The aim of this part of the work was to locate the pressure for which the band gap of Sc2AlInN4 (Pmmm) equals 0.572 eV within a tolerance of 0.006 eV. The calculations were carried out with LDA in CP2K 2026.2. Since runs are possible only at 0, 5, 10, 15 and 20 GPa, the answer is restricted to these values.

Starting at 0 GPa, we obtain 0.692 eV. With the first run at the edge of the range giving too high a value, the search could continue in one direction only, and the run at 10 GPa then gave 0.633 eV. The straight line defined by the last two results crosses the target at approximately 20.3 GPa, so the next run was made at 20 GPa, the nearest available setting. It yields 0.571 eV. At 20 GPa, the value of 0.571 eV meets the target of 0.572 eV, after three runs in total.

The table below lists all of the runs described above in the order in which they were performed.

| pressure (GPa) | band gap (eV) |
|---|---|
| 0 | 0.692 |
| 10 | 0.633 |
| 20 | 0.571 |